## Matching a required work function within films that contain fluorine

We search 8 films that contain fluorine for a work function of 4.047 eV within 0.200 eV, running PBEsol in Quantum ESPRESSO on one candidate after another. Earlier calculations give the mean nearest-neighbour distance of each candidate, as listed below.

```
candidate          crystal structure    film  mean nearest-neighbour distance (Å)
MgFeF4(010)                     Cmmm  10.2 Å                               1.9685
RhF3(11-20)                     R-3c   7.3 Å                               1.9357
VF2(001)                      rutile   6.5 Å                               1.9932
FeF2(001)                     rutile   4.2 Å                               1.9191
CoF2(100)                     rutile  11.5 Å                               1.9642
Ba2Mn2Se2OF2(100)             I4/mmm   6.4 Å                               2.3625
AlFeF5(100)                     Immm   5.4 Å                               1.8098
Li2CrF6(100)                P4_2/mnm   4.6 Å                               1.7498
```

Earlier results show a trend within films that contain fluorine. A larger mean nearest-neighbour distance mostly comes with a smaller work function, which points to the next candidate.

The first candidate is Li2CrF6(100), with a work function of 7.544 eV.

That is too high, so the next candidate has a larger mean nearest-neighbour distance: VF2(001), at 1.9932 Å. It gives 2.427 eV.

A straight line through the last two results puts the target at a mean nearest-neighbour distance of about 1.9161 Å. The closest remaining candidate is FeF2(001), at 1.9191 Å, and it gives 4.098 eV.

The result lies within the tolerance, so this is the crystal we look for, found after three runs.